Search over biaxial strain in the (0001) plane for a chosen volume per atom of NiO (R-3m)

Target: a volume per atom of 9.590 Å³ for NiO (R-3m), within 0.020 Å³. Setting varied: biaxial strain in the (0001) plane. Each run is calculated with PET-OMat-S in UPET. Calculations can be performed at -1.5, 0, +1.5 and +3 % only.

Starting at 0 %, the run returns 9.429 Å³. +3 % is chosen next because the value is too low and stretching a crystal usually gives it more volume. The calculation returns 9.752 Å³.

The last two runs define a straight line that meets the target at about +1.5 %. The nearest possible setting, +1.5 %, yields 9.586 Å³. The result matches the target 9.590 Å³ within the tolerance, so no further runs are needed.